This search looks for the biaxial strain in its plane at which AlN (single layer) reaches a maximum zone-centre phonon frequency without LO shift of 835.40 cm⁻¹, within 6.00 cm⁻¹. I ran the calculations with rev-vdW-DF2 in VASP 6.6.1. In this setup, runs are possible only at -1.6, -0.8, 0, +0.8 and +1.6 %.

The first run, at 0 %, gave 863.06 cm⁻¹. The value is above the target. To find the direction, I tried +0.8 %, which gave 832.03 cm⁻¹. The result lies within the tolerance of the target, so no further runs are needed.